One at a time, 13 crystals that contain nitrogen are calculated with PBEsol in VASP until one has a transverse speed of sound of 5.183 km/s, within 0.200 km/s. Known values of mean atomic mass for the candidates:

| candidate | structure | mean atomic mass (u) |
|---|---|---|
| Ga2InN3 | P3m1 | 49 |
| Sc2AlGaN4 | P4/mmm | 30 |
| AlGa2BN4 | P-42m | 29 |
| Hf2TeN2 | P-3m1 | 103 |
| YAl2InN4 | P-42m | 39 |
| TiSiN2 | R-3m | 26 |
| Ta2NbN3 | P-6m2 | 83 |
| TiTa3N2 | P3m1 | 103 |
| Ga4SbN3 | P-43m | 55 |
| CuAg2SeC3S2N3 | Cm | 42 |
| Hf2N2O | Cmc2_1 | 80 |
| YSc2AlN4 | R-3m | 33 |
| TaVN2 | Pmm2 | 65 |

For crystals that contain nitrogen, earlier results link a higher mean atomic mass to lower values of transverse speed of sound in most cases, which guides the choice of candidate. The search starts with TaVN2: 4.752 km/s. Too low. Moving to a lower mean atomic mass, the next candidate is Ga4SbN3 (55 u), which yields 2.571 km/s. The step to Ga4SbN3 went away from the target despite the rule of thumb. Since the mean atomic mass is not all that counts, the search goes on. Since the result is too low, TiSiN2 is chosen next for its lower mean atomic mass of 26 u. It yields 6.983 km/s. A straight line through the last two results puts the target at a mean atomic mass of about 38 u. Of the crystals left, YAl2InN4 comes nearest (39 u), and it gives 3.353 km/s. By a straight line through the last two points, the target lies at a mean atomic mass near 32 u. The closest candidate left, YSc2AlN4 at 33 u, yields 5.255 km/s. Being close enough to 5.183 km/s, this crystal ends the search.